**Matching a wanted density among crystals of space group P6/mmm**

Among 10 crystals of space group P6/mmm, we look for one whose density is 8.1 g/cm³, give or take 0.2 g/cm³, using PET-OMat-S in UPET to calculate one candidate after another. For each candidate, the table below gives its mean atomic mass, which is known beforehand.

```
candidate  mean atomic mass (u)
MgB2                       15.3
LaPd5                     111.8
LaTiPb4                   169.3
LaCu5                      76.1
EuCo3Ag2                   90.7
PrCu3C2                    59.3
SrTiGa4                    69.1
WO3                        58.0
MgMn6Ge6                   60.7
YCo4B                      55.9
```

The search is guided by earlier results for crystals of space group P6/mmm, in which a higher mean atomic mass usually came with a higher density. We begin with SrTiGa4. Its density comes out as 5.5 g/cm³. The result is too low. Aiming higher, we pick a candidate with a higher mean atomic mass, namely LaPd5 with 111.8 u, and obtain 9.9 g/cm³. The last two results, taken along a straight line, suggest a mean atomic mass of about 94.3 u. Among the remaining candidates, EuCo3Ag2 with 90.7 u lies closest. Its result is 8.9 g/cm³. If the last two results are joined by a straight line, the target falls at a mean atomic mass of roughly 73.8 u. Of the remaining crystals, LaCu5 (76.1 u) is nearest, and it yields 8.0 g/cm³. This is the crystal the search was looking for, found after four runs.